**Finding the strain along [010] under uniaxial stress for a set minimum direct gap in ZnHgS2 (Cm)**

The search varies the strain along [010] under uniaxial stress until the minimum direct gap of ZnHgS2 (Cm) matches 0.656 eV within 0.008 eV, using LDA in SIESTA. Runs are possible at -3, -1.5, 0, +1.5 and +3 % only.

At −3 %, the first calculation gives 0.484 eV. The opening run takes the outermost setting and falls short of the target. No setting lies further out, so the next candidate is 0 %. It gives 0.591 eV. The last two runs, joined by a straight line, point to about +1.8 %. The search takes +1.5 %, the nearest available, and obtains 0.633 eV. A straight line through the two latest results meets the target near +2.3 %. The closest available setting is +3 %, which gives 0.672 eV. The settings +1.5 % and +3 % are neighbours, and the target of 0.656 eV lies between their results, but neither result falls within the tolerance. The closest is +3 %, with 0.672 eV. A straight line between the two results reaches the target at about +2.4 %.